The task is to pick from 14 germanium-doped crystals one whose substitution energy is 0.436 eV, to within 0.100 eV. I run r2SCAN calculations in VASP 6.6.1 for one candidate after another.

From earlier calculations, the candidates have the following distances to the site's neighbours.

\begin{tabular}{lrrr}
\hline
candidate & crystal structure & defect & mean distance to neighbours (Å) \\
\hline
Ti2AlN & P6\_3/mmc & Ge-doped, cell of 32 atoms & 2.8822 \\
GaInO3 & R3c & Ge-doped, cell of 40 atoms & 1.9453 \\
MnAl12 & Im-3 & Ge-doped, cell of 26 atoms & 2.7753 \\
ZrTiPt2Si2 & Pmn2\_1 & Ge-doped, cell of 24 atoms & 2.6604 \\
Al2CdS4 & I-4 & Ge-doped, cell of 35 atoms & 2.4049 \\
Li2Si & R-3m & Ge-doped, cell of 24 atoms & 2.3157 \\
TaSi2 & P6\_222 & Ge-doped, cell of 27 atoms & 2.8658 \\
Al5InSb6 & Pm & Ge-doped, cell of 24 atoms & 2.4969 \\
ScAlO3 & R3c & Ge-doped, cell of 40 atoms & 2.0543 \\
CoNiSi4 & R-3m & Ge-doped, cell of 24 atoms & 2.5437 \\
BeSnAs2 & I-42d & Ge-doped, cell of 32 atoms & 2.4779 \\
MnCo2Si & Heusler & Ge-doped, cell of 32 atoms & 2.4521 \\
GaIn3As4 & Amm2 & Ge-doped, cell of 32 atoms & 2.6072 \\
InPt7 & Fm-3m & Ge-doped, cell of 32 atoms & 2.7816 \\
\hline
\end{tabular}

In earlier results for germanium-doped crystals, the substitution energy is mostly lower when the distance to the site's neighbours is larger. This tells me which candidate to try.

My first choice is Ge-doped Al2CdS4, which gives 3.448 eV. The value is too high, so the next candidate is Ge-doped TaSi2, with a larger distance to the site's neighbours of 2.8658 Å. It yields 0.489 eV. This crystal meets the requirement, and the search ends.